**A screen of crystals of three elements by maximum atomic spin moment**

Here the question is which of 11 crystals of three elements gives a maximum atomic spin moment of 3.8 μB. A deviation of 0.2 μB is allowed. The maximum atomic spin moment is calculated candidate by candidate, using PBE+U in VASP.

Each candidate's volume per atom comes from an earlier calculation. The table gathers these values.

```
candidate,volume per atom (Å³)
CaCo2O4 (Pnma),9.6
KMn2F7 (Cmmm),14.7
SrV3O7 (Pmmn),14.7
BaMn2F7 (C2/c),14.4
Mn2CO4 (Fddd),10.1
Gd2Co3Sn5 (Ibam),20.7
FeAg5O4 (Aea2),15.4
BaMnF4 (Cmc2_1),16.6
Ti2Mn2O7 (C2/m),12.9
EuGa10Ru2 (Cmcm),17.3
Eu2Ni2Sn (P4/mbm),22.5
```

For crystals of three elements, earlier results link two properties. When the volume per atom is larger, the maximum atomic spin moment is mostly larger. The search follows this trend. The first candidate is CaCo2O4. Its maximum atomic spin moment comes out at 0.0 μB. The result is below the target. A crystal with a larger volume per atom is needed. BaMnF4 has a volume per atom of 16.6 Å³, and it gives 4.7 μB. A straight line through the last two results puts the target at a volume per atom of about 15.3 Å³. Among the crystals left, FeAg5O4 comes nearest, at 15.4 Å³. It gives 4.2 μB. Use a straight line through the two latest results. It suggests a volume per atom of about 14.4 Å³. The nearest candidate left is BaMn2F7, at 14.4 Å³. It gives 4.3 μB. Against the rule of thumb, BaMn2F7 moved the result away from the target. The volume per atom is not the only factor. The search continues. Being too high, the result pointed to a smaller volume per atom. Ti2Mn2O7 (12.9 Å³) was calculated next and gave 3.9 μB. This crystal meets the target of 3.8 μB. The search is complete.